I sought, among 10 crystals that contain oxygen, a crystal with a band gap of 0.87 eV within 0.20 eV. The band gap was computed with r2SCAN+rVV10 in the unnamed plane-wave code, one candidate at a time.

I list here the mean atomic mass of the candidates, a quantity already available for all of them.

```
candidate    structure  mean atomic mass (u)
HgCr2O4         spinel                 52.65
TeO3              C2/m                 43.90
TiO2              Pbca                 26.62
SrO2            I4/mmm                 39.87
ScOF            P4/nmm                 26.65
SrO2              Pnma                 39.87
Rh2O3             R-3c                 50.76
Rh2O3      tetradymite                 50.76
LuAsO4        I4_1/amd                 52.31
LiAlO2            R-3m                 16.48
```

My choice is guided by earlier results for crystals that contain oxygen, in which those with a higher mean atomic mass mostly show a smaller band gap.

The first candidate is LuAsO4, with a band gap of 4.70 eV.

This is too high, so I turned to a crystal with a higher mean atomic mass: HgCr2O4, whose mean atomic mass is 52.65 u. It gives 0.74 eV.

This is the crystal I was looking for, so the search ends here, after two runs.